# Searching crystals of space group P3m1 for a chosen maximum zone-centre phonon frequency without LO shift

Candidates are calculated one after another until one has a maximum zone-centre phonon frequency without LO shift of 172 cm⁻¹, within 30 cm⁻¹. The pool holds 9 crystals of space group P3m1. The method is MACE-MPA-0 in MACE 0.3.16.

Earlier calculations give the volume per atom of each candidate. The table lists these values.

| candidate | volume per atom (Å³) |
|---|---|
| Al3In3As2N4 | 17.20 |
| NbSiN2 | 11.32 |
| Si6GeSn2C7 | 13.12 |
| AlAuO2 | 13.62 |
| Zn5HgTe6 | 30.99 |
| AgAuPd2Sn2 | 18.56 |
| Zn2TeS | 24.80 |
| Ge5C7 | 11.64 |
| InAgAu3 | 21.30 |

For crystals of space group P3m1, the volume per atom and the maximum zone-centre phonon frequency without LO shift tend to move in opposite directions. A larger volume per atom usually means a lower maximum zone-centre phonon frequency without LO shift. The search uses this pattern.

First, Ge5C7 is calculated. It gives 1009 cm⁻¹. The value is too high. The search moves to a larger volume per atom. For Zn2TeS, with 24.80 Å³, the result is 259 cm⁻¹. This is above the target. The next candidate should have a larger volume per atom. The choice is Zn5HgTe6 (30.99 Å³), which gives 179 cm⁻¹. This crystal meets the target of 172 cm⁻¹. The search ends here.